Identification of a crystal with a prescribed electron affinity among films with (11-20) faces

Which of 8 films with (11-20) faces has an electron affinity of 3.37 eV, within 0.07 eV, is examined here with HSE06 in Quantum ESPRESSO, the electron affinity being calculated for one candidate at a time. The geometries used here had been obtained beforehand by relaxation with r2SCAN. As a starting point, the band gap of each candidate, as determined in earlier calculations, is shown below.

```
candidate,crystal structure,film,band gap (eV)
Al2O3(11-20),R3m,6.0 Å,5.76
SrZrO2(11-20),R3m,5.5 Å,0.30
YH2Cl(11-20),P6/mmm,3.8 Å,4.04
AlBN2(11-20),P3m1,7.1 Å,3.62
B2PN(11-20),R3m,5.8 Å,2.07
TiSi3C4(11-20),P3m1,4.7 Å,0.49
Al2PN(11-20),P3m1,6.9 Å,2.42
CaZn2P2(11-20),P-3m1,4.0 Å,2.38
```

For films with (11-20) faces, it is known from earlier results that the electron affinity is mostly smaller where the band gap is larger. This relation served as a guide in the search. For AlBN2(11-20), the first crystal calculated, the electron affinity comes out as 2.01 eV. To raise the result, a crystal with a smaller band gap is selected: TiSi3C4(11-20) (0.49 eV). Its calculation yields 4.48 eV. From a straight line through the last two points, the target is expected near a band gap of 1.90 eV. Among those remaining, B2PN(11-20) (2.07 eV) is nearest, and its calculation gives 3.87 eV. The value is too high, and Al2PN(11-20), having a larger band gap of 2.42 eV, is therefore examined. It gives 3.34 eV. At 3.34 eV, Al2PN(11-20) lies within the tolerance, and four runs were required to find it.